## Lattice parameter a of AlCu (CsCl type) as a function of pressure

For AlCu (CsCl type), the lattice parameter a depends on the pressure. This search finds the pressure that gives a lattice parameter a of 2.9685 Å, within 0.0040 Å. The calculations are done with PBE in Quantum ESPRESSO 7.5. The available settings are limited to 0, 2, 4, 6 and 8 GPa.

The starting setting is 2 GPa. The calculated value there is 2.9757 Å. The value so far is too high. Since pressure usually shortens the lattice parameters, the next setting is taken from the side this points to. That setting is 6 GPa. It gives 2.9441 Å. The results at 2 GPa and 6 GPa bracket the target. The next run therefore uses 4 GPa, which lies between them. It gives 2.9571 Å. The search ends without a match. The settings 2 GPa and 4 GPa are adjacent, and their results bracket the target of 2.9685 Å. Neither is close enough. The nearest result is 2.9757 Å, from 2 GPa. Interpolating linearly between them gives about 2.8 GPa.